Goal: among 9 crystals of space group R-3m, find one with a Debye temperature of 330 K (tolerance 20 K). Each candidate is calculated separately in VASP at the PBEsol level. Listed here: mean nearest-neighbour distance for every candidate, taken from earlier calculations.

```
candidate   mean nearest-neighbour distance (Å)
NaSbSe2                                   2.904
NbAlC2                                    2.172
CsInS2                                    2.849
Al3Ag                                     2.807
Zn2Al3GaO8                                1.930
NaTlO2                                    2.344
K4HgP2                                    2.892
Bi4Te2Se                                  3.059
Ni3Pb2Se2                                 2.438
```

Guide for the choice: in earlier results for crystals of space group R-3m, a larger mean nearest-neighbour distance mostly comes with a lower Debye temperature. Starting with Ni3Pb2Se2, the Debye temperature comes out at 213 K. The result lies below the target. The next candidate therefore has a smaller mean nearest-neighbour distance: NbAlC2, at 2.172 Å, which gives 748 K. A straight line through the last two results puts the target at a mean nearest-neighbour distance of about 2.380 Å. Nearest among those left is NaTlO2 (2.344 Å), which gives 321 K. Match found. The search ends with this crystal.